Which pressure brings the band gap of Al2O3 (R-3c) to 6.00 eV, within 0.01 eV, can be answered with PBEsol calculations in FLEUR MaX-R8.1, and that is what was done here. Keep in mind that the available settings are limited to 0, 2, 4 and 6 GPa.

The first run, at 6 GPa, gives 6.18 eV. The first run used the setting at the very end of the range, and its result was too high, so the search continued with the settings on the only side left, beginning with 4 GPa. It gave 6.09 eV. From a straight line through the last two runs, the target should be met at around 2.0 GPa. The closest setting is 2 GPa, and it gives 6.00 eV. The result is within the tolerance, which ends the search after three runs.